The question is which of these 12 crystals of four elements has a density of 5.433 g/cm³, within 0.300 g/cm³. The density is calculated with PBE in VASP, one candidate at a time. Here is the mean atomic mass for all candidates, which was known beforehand.

| candidate | structure | mean atomic mass (u) |
|---|---|---|
| LaLuIr6B4 | P6/mmm | 125.9 |
| MgZnPt6O8 | Pm-3 | 86.8 |
| GaSbAsP | Pm | 74.3 |
| NaLaAl2Ge2 | Pmm2 | 60.2 |
| Ga6SbAsP4 | Cm | 61.6 |
| NaLuBiI | P4/mmm | 133.5 |
| Cs2TiAgF6 | Fm-3m | 53.6 |
| KLaHf2Se6 | P4/mmm | 100.9 |
| Sr2ScTaO6 | P4/mmm | 49.7 |
| TiAl2Co2W | C222_1 | 67.3 |
| TaVMoP3 | P3m1 | 70.1 |
| Cu2Ag2BrCl3 | Pmm2 | 66.1 |

For crystals of four elements, earlier results link a higher mean atomic mass to a higher density in most cases. This is used to pick the next candidate. The search begins with Ga6SbAsP4, which gives 4.499 g/cm³. Too low. The next candidate is TiAl2Co2W, whose mean atomic mass is higher at 67.3 u, and it gives 8.368 g/cm³. That is too high, so the next pick has a lower mean atomic mass: Cu2Ag2BrCl3, with 66.1 u. It gives 5.427 g/cm³. With this result inside the tolerance, the search is complete after three runs.